This part of the data set records a search for the share of Se replaced by S that brings the density of Sn2Pb3Te3Se2 (Imm2) to 7.622 g/cm³, to within 0.010 g/cm³, using calculations with PBEsol in VASP 6.6.1. The settings available for runs are 0, 25, 50, 75 and 100 %, and each run uses exactly one of them.

A first calculation at 75 % returns 7.422 g/cm³. Being too low, this first value calls for a second run to find the direction. At 25 % the result is 7.556 g/cm³. According to a linear estimate based on the last two runs, the target is reached at about 0 %. The nearest available setting is 0 %, where the result is 7.617 g/cm³. The result falls within the tolerance around the target 7.622 g/cm³, which ended the search after three runs.